# Finding a crystal with a wanted mean nearest-neighbour distance among crystals that contain cadmium

This search goes through 11 crystals that contain cadmium to find one with a mean nearest-neighbour distance of 2.501 Å, within 0.030 Å. The mean nearest-neighbour distance is calculated with r2SCAN in the unnamed plane-wave code, one candidate at a time. As a starting point, the known mean atomic mass of every candidate is listed in the table below.

| candidate | structure | mean atomic mass (u) |
|---|---|---|
| ZnCdAs4 | F222 | 80 |
| CdP2 | I4_122 | 58 |
| Cd5HgTe4Se2 | P3m1 | 119 |
| Cd3SnTe2S2 | P4/mmm | 97 |
| Mg2ZnCdSe4 | P4/mmm | 68 |
| Cd3HgTe2Se2 | P3m1 | 119 |
| CdPbSe2 | R-3m | 119 |
| CdWN2 | P6_3/mmc | 81 |
| InCd2N | R-3m | 88 |
| BaMgCd4Sb4 | P2/m | 110 |
| KCdCO3F | P-6m2 | 33 |

What do earlier results for crystals that contain cadmium tell us? Mostly, a higher mean atomic mass goes together with a larger mean nearest-neighbour distance, and we will let this guide the choice.

The first candidate is BaMgCd4Sb4, and its mean nearest-neighbour distance comes out as 2.955 Å.

Because the result is too high, we choose ZnCdAs4, whose mean atomic mass of 80 u is lower. Its result is 2.500 Å.

This crystal matches the target, which ends the search after two runs.